Goal: among 12 films that contain selenium, one with a minimum direct gap of 1.911 eV, within 0.050 eV. The minimum direct gap is calculated per candidate with r2SCAN in VASP 6.6.1. Earlier calculations give the mean nearest-neighbour distance for every candidate. These values are collected in the following table.

| candidate | crystal structure | film | mean nearest-neighbour distance (Å) |
|---|---|---|---|
| ZrSeS(110) | Imma | 5.3 Å | 2.474 |
| Hg5TeSe4(100) | I-4m2 | 4.4 Å | 2.616 |
| ZnHgTeSe(11-20) | P3m1 | 12.9 Å | 2.528 |
| KHgSe(001) | C2/m | 7.2 Å | 2.940 |
| Mg3SnPb2Se6(010) | C2/m | 18.5 Å | 2.744 |
| ZnSe(10-10) | P6_3mc | 10.3 Å | 2.386 |
| GaTlSe2(100) | I4/mcm | 15.9 Å | 2.633 |
| MgCdSeS(11-20) | P3m1 | 6.2 Å | 2.467 |
| ZrSeO(100) | P4/nmm | 3.6 Å | 2.327 |
| Sn4PbSe5(110) | I4/mmm | 9.0 Å | 2.930 |
| HgSe(110) | zinc blende | 8.7 Å | 2.600 |
| CdSe(110) | zinc blende | 8.6 Å | 2.605 |

For films that contain selenium, earlier results link a larger mean nearest-neighbour distance to a smaller minimum direct gap in most cases. The choice of candidates follows this rule.

1. First we calculate KHgSe(001): the minimum direct gap is 1.380 eV.
2. The result falls short of the target. We pick a crystal with a smaller mean nearest-neighbour distance, Mg3SnPb2Se6(010) at 2.744 Å, and obtain 0.691 eV.
3. Mg3SnPb2Se6(010) went the wrong way relative to the target. The mean nearest-neighbour distance does not tell the whole story, so the search continues. Since the value is below the target, the next choice is ZrSeO(100), whose mean nearest-neighbour distance is smaller at 2.327 Å. The result is 1.883 eV.

This crystal meets the target of 1.911 eV, and the search stops here.